For YCo5 (P6/mmm), the share of Co replaced by Fe is to be found at which the lattice parameter c equals 3.9417 Å to within 0.0010 Å. The question is answered by calculations with PET-OMat-S, using UPET. No settings other than 0, 3.33, 6.67 and 10 % were considered in the calculations.

The first run, at 0 %, gives 3.9480 Å. The extreme setting used first gave too high a value. Consequently, only the settings on one side were left to be tried, and the run with 6.67 % followed, yielding 3.9352 Å.

The target is estimated at about 3.3 % by a straight line through the two latest runs. The nearest setting that can be used is 3.33 %, and it gives 3.9419 Å. This meets the target: at 3.33 %, 3.9419 Å is obtained. In total, three runs were made.